The question addressed is at which biaxial strain in the (100) plane the minimum direct gap of ZrHfGe2O8 (P2) comes to 4.261 eV, within 0.004 eV. It is answered with r2SCAN calculations in GPAW. Runs are possible only at the following settings: -1, -0.5, 0, +0.5 and +1 %.

A value of 4.318 eV results from the initial run at 0 %. A second run at −1 % is needed, because the first value is too high and one run gives no direction. It yields 4.345 eV.

The change moved away from the target. The next run is therefore made on the other side, at +0.5 %, giving 4.294 eV. A straight-line estimate through the last two points gives about +1.47 %. The nearest available setting is +1 %, and it yields 4.263 eV. With this, 4.261 eV is reached within the tolerance, and no further setting is tried.